At what share of Cd replaced by Mg does In2Cd3SiO8 (Cm) reach a formation energy of -1.70 eV/atom, within 0.04 eV/atom? To find out, I run calculations with PBE in GPAW 26.7.0. For reference, the settings that can be run are 0, 33.3, 66.7 and 100 %. Values in between cannot be computed directly.

The run at 100 % comes out at -2.24 eV/atom. The starting point was the extreme setting, and the value it produced was too low. Because no setting lies further out, the remaining candidates are all on one side. Running 33.3 % gives -1.73 eV/atom. The result is within the tolerance, so no further runs are needed. The search took two runs in total.